Among 12 crystals of space group I-4, we look for a mean nearest-neighbour distance of 2.44 Å, within 0.04 Å. Calculations with PET-OMat-S in UPET 0.3.1 handle one candidate at a time.

The mean atomic mass of each candidate is known in advance, as the table shows:

```
candidate,mean atomic mass (u)
NaLaW2Se8,96.8
LiFeAsO4,28.8
LiCdAgSiSe4,71.4
HfSi4GeN8,34.0
SnSiO4,35.1
ZnAu2GeTe4,130.3
Zn2SiSnP4,50.2
Li2AlInTe4,83.3
ZnCdGe2P4,55.9
Ni3P,51.8
SiGeSn2O8,38.8
In2CuAgSe4,89.6
```

In earlier results for crystals of space group I-4, those with a higher mean atomic mass mostly had a larger mean nearest-neighbour distance. This rule shapes which candidate comes next.

The first calculation is for In2CuAgSe4. It yields 2.53 Å. This is above the target. A candidate with a lower mean atomic mass should help, and Li2AlInTe4 has one, at 83.3 u. Its result is 2.71 Å. With Li2AlInTe4, the value went the wrong way. The mean atomic mass clearly does not tell the whole story. We continue. Since the result is too high, I moved to Ni3P, whose mean atomic mass is lower at 51.8 u, and this gives 2.23 Å. The last two results define a straight line. It reaches the target at a mean atomic mass of roughly 65.6 u. LiCdAgSiSe4, at 71.4 u, is the nearest candidate left, and it gives 2.43 Å. The result for LiCdAgSiSe4 is 2.43 Å, which meets the target of 2.44 Å. The search needed four runs.